One at a time, 13 crystals of four elements are examined with GLLB-SC in GPAW 26.7.0 to find a crystal whose band gap comes to 3.095 eV, within 0.100 eV. Before these calculations, the structures were relaxed with a different method, r2SCAN.

As a guide, the following table gives the mean atomic mass of each crystal, already known.

```
candidate           mean atomic mass (u)
Tl2SnAs2S6 (P-3)                    79.1
Cd2Pb6Se5S3 (Pm)                   122.4
Zn6TeSe3S2 (P2)                     68.4
Cd6TeSe4S (Cm)                      95.8
YSc2InN4 (C2/m)                     43.7
Ba2TiSnO6 (P4/mmm)                  53.7
Ti2SiSnO8 (Pmmm)                    30.9
TiNbSbO6 (P-1)                      39.8
ZrIn2PbO6 (R32)                     62.4
SnPbI2F2 (P4mm)                    103.0
Si4GePbN8 (Pm)                      36.0
BaSrTi2O6 (Fm-3m)                   41.7
AlGa2InAs4 (Pm)                     72.6
```

For crystals of four elements, earlier work suggests a general tendency: where the mean atomic mass is higher, the band gap is mostly smaller. The search makes use of this.

The first calculation, for AlGa2InAs4, yields 0.697 eV. Since the value is too low, the next candidate should have a lower mean atomic mass. Ti2SiSnO8, with 30.9 u, gives 3.313 eV. The target should lie near a mean atomic mass of 34.4 u, by a straight line through the last two results. Si4GePbN8 has 36.0 u, the nearest value left. The calculation gives 3.047 eV. This crystal is therefore the one sought, and the search ends here.